The task is to find, among 15 crystals that contain arsenic, a crystal whose Young's modulus is 118.26 GPa to within 2.00 GPa. I run PET-MAD-S 1.6 calculations in UPET for one candidate after another.

I start from the volume per atom of each candidate, known from earlier calculations:

```
candidate     structure  volume per atom (Å³)
MgSnAsP      I2_12_12_1                26.460
AlIn2As2P            Cm                25.536
In4SbAs2P          P3m1                29.224
GaIn5Sb3As3          Pm                30.575
Al4As3P              Cm                22.307
Al2Ga4AsP5         Pmm2                20.732
Al3AsP2              Cc                21.289
CaMg2AsN           C2/m                21.337
Ga2In2Sb3As          Pm                30.284
Ga5AsN4           I-4m2                13.183
In5Sb2As3          Imm2                30.872
Al2GaBAs4          P3m1                20.587
Ca3AsBr3          Pm-3m                29.714
Al4SbAsP2          Amm2                23.231
Ga2In3Sb4As          Cm                31.067
```

Earlier results for crystals that contain arsenic show that those with a larger volume per atom mostly have a lower Young's modulus. I use this to guide my choice. I start with AlIn2As2P, whose Young's modulus comes out as 81.49 GPa. The result lies below the target. Next I take Al2GaBAs4, with a smaller volume per atom of 20.587 Å³, and obtain 121.02 GPa. Fitting a straight line through the two latest results, I estimate a volume per atom of about 20.933 Å³. No remaining crystal is closer than Al2Ga4AsP5, with 20.732 Å³, which gives 117.11 GPa. This is the crystal I was looking for, so the search ends here.